The question here: at what pressure does the lattice parameter a of Ba3Ti2SnO9 (P4/mmm) reach 3.9898 Å, within 0.0050 Å? We answer it with WC calculations in SIESTA 5.4.2. In this set of calculations, runs are possible at 0, 4, 8 and 16 GPa and nowhere in between.

Our first calculation is at 16 GPa, and it gives 3.9413 Å. So far the result is too low. We know that pressure usually shortens the lattice parameters. That points us to 4 GPa, and this run gives 4.0166 Å.

Drawing a straight line through the last two results, we expect the target at about 8.3 GPa. At 8 GPa, the nearest setting we can use, the result is 3.9890 Å. That is within the tolerance, so the search ends here after three runs.

Putting it all together, the runs appear below in the sequence they were carried out.

```
pressure (GPa)   a (Å)
16              3.9413
4               4.0166
8               3.9890
```